## Tuning the maximum zone-centre phonon frequency without LO shift of TaP (NiAs type) through the pressure

At which pressure does the maximum zone-centre phonon frequency without LO shift of TaP (NiAs type) reach 430.2 cm⁻¹, within 1.0 cm⁻¹? We answer this with calculations using PBE in GPAW 26.7.0. The runs are limited to 0, 2.5, 5 and 7.5 GPa.

We start at 0 GPa. The result is 414.6 cm⁻¹. The first run used the setting at one end of the range, and its result was too low. Only settings on one side of it are left. The next run uses 5 GPa. It gives 429.6 cm⁻¹. This value is close enough to the target. No further runs are needed.